Selecting from crystals that contain gallium by formation energy

Using MACE-MPA-0 in MACE, candidates from 11 crystals that contain gallium are calculated one after another until one has a formation energy of −2.639 eV/atom, within 0.100 eV/atom.

Earlier calculations give the following mean nearest-neighbour distance for the candidates.

```
candidate    structure  mean nearest-neighbour distance (Å)
AlGaIn2O4        P-31m                                2.062
Ga2SbAs            R3m                                2.541
YAl2GaO6           R32                                1.915
LaAlGa2O6           R3                                1.994
LaGa5Co         P4/mmm                                2.676
Sc2AlGaS5O          Cm                                2.260
Ga2Co3Ag3         Pmmm                                2.600
Ga6As3P2N         P31m                                2.251
Sc2AlGaSiO8         Cm                                1.883
AlGaIn2Sb4        Amm2                                2.737
ZrGa2PbO6          R32                                2.048
```

Among crystals that contain gallium, a larger mean nearest-neighbour distance has mostly gone with a higher formation energy in earlier results, and the choice follows this. For Sc2AlGaSiO8, the first candidate, the result is −2.917 eV/atom. To bring the value up, LaAlGa2O6 follows, whose mean nearest-neighbour distance of 1.994 Å is larger. Result: −2.595 eV/atom. This crystal is the one looked for, found after two runs.